We want the strain along [100] under uniaxial stress at which Y6AlInN8 (C2/m) has a volume per atom of 13.269 Å³, give or take 0.009 Å³. I used PBEsol in VASP to find it. Any run would have to use one of -0.75, 0, +0.75 and +1.5 %.

At 0 %, the first result is 13.329 Å³. Right now the value is too high. Since stretching a crystal usually gives it more volume, I moved to −0.75 %. The value there is 13.273 Å³. That is within the tolerance, so the search stops here.